Finding the biaxial strain in the (001) plane that gives H2O (I4_1/amd) a target in-plane stress

Question: at which biaxial strain in the (001) plane does the in-plane stress of H2O (I4_1/amd) reach -0.256 GPa, within 0.050 GPa? Calculations with PBE+D3(BJ) in Quantum ESPRESSO answer it. Calculations can be done at -1, -0.5, +0.5 and +1 % and at no other settings.

A first run at +0.5 % yields 0.292 GPa. More stretching needs more tensile stress. With the current value too high, the next setting is -1 %, which yields -0.546 GPa. The linear estimate from the last two runs is about -0.48 %, so the next run is at -0.5 %, the nearest setting: -0.255 GPa. With this result inside the tolerance, the search is complete.